At which share of F replaced by H does the maximum zone-centre vibration frequency of SrF2 (fluorite) reach 1076 cm⁻¹, within 3 cm⁻¹? We answered this with calculations using PET-MAD-S 1.6 in UPET. The available runs are restricted to 0, 37.5, 50, 87.5 and 100 %, and intermediate settings were not computed.

The first run, at 100 %, gives 1085 cm⁻¹. With the first run at an extreme setting giving too high a value, there was only one way to go, and 50 % was run next, giving 959 cm⁻¹.

Since the results at 50 % and 100 % bracket the target, the next run was at 87.5 %, in between. It gives 1068 cm⁻¹. Between the neighbouring settings 87.5 % and 100 % the result crosses the target of 1076 cm⁻¹, but neither lies within the tolerance, so no available setting fits. Of the two, 87.5 % comes closest with 1068 cm⁻¹, and a linear estimate puts the target at about 93 %.